## Which biaxial strain in the (010) plane gives TaMoSn2S8 (Pmm2) the volume per atom we want?

Here the task is to tune the biaxial strain in the (010) plane until the volume per atom of TaMoSn2S8 (Pmm2) is 20.551 Å³, within 0.020 Å³. The runs are done with PBE+D3(BJ) in VASP. In this exercise, calculations are limited to -0.5, 0, +0.5 and +1 %.

The first run, at +0.5 %, gives 20.676 Å³.

We move to 0 %, since the value so far is too high and stretching a crystal usually gives it more volume. This run gives 20.556 Å³. That meets the target of 20.551 Å³ within the tolerance, and the search ends.